# Volume per atom across crystals that contain zinc: progress toward a match

We set out to find which of 14 crystals that contain zinc has a volume per atom of 9.26 Å³, within 0.70 Å³, calculating the volume per atom with PBEsol in SIESTA for one candidate at a time.

We started from the known mean atomic mass of all candidates, given in the table below.

| candidate | structure | mean atomic mass (u) |
|---|---|---|
| Zn2TeSe | R3m | 84.33 |
| MnZnBe4 | F-43m | 26.06 |
| Mg3ZnO4 | C2/m | 25.29 |
| ZnCo4Ge3 | R3 | 64.88 |
| Mg3ZnSn2O8 | R-3m | 35.98 |
| Li2Zn2SbP | P-4m2 | 49.56 |
| Sr4MgZnN4 | Cmmm | 49.62 |
| Zn6Cd2Se3S5 | P3m1 | 63.39 |
| Zn2GaIn3O8 | R-3m | 48.07 |
| Zn3CdO4 | R-3m | 46.57 |
| MgZnCdO3 | Imm2 | 41.68 |
| Zn3Sb2 | Pn-3m | 87.93 |
| RbZn2AsSe | I-4m2 | 74.02 |
| MgZn2SeS2 | P3m1 | 49.69 |

Within crystals that contain zinc, earlier results show the mean atomic mass and the volume per atom rising together for the most part, with a higher mean atomic mass mostly meaning a larger volume per atom, and this informed the order of the search.

We began with Sr4MgZnN4 and obtained a volume per atom of 19.18 Å³. Since the value lay above the target, the next candidate was Mg3ZnO4, which has a lower mean atomic mass of 25.29 u, and its calculation returned 9.55 Å³. This brought the search to an end after two runs: Mg3ZnO4 gives 9.55 Å³, as close to 9.26 Å³ as required.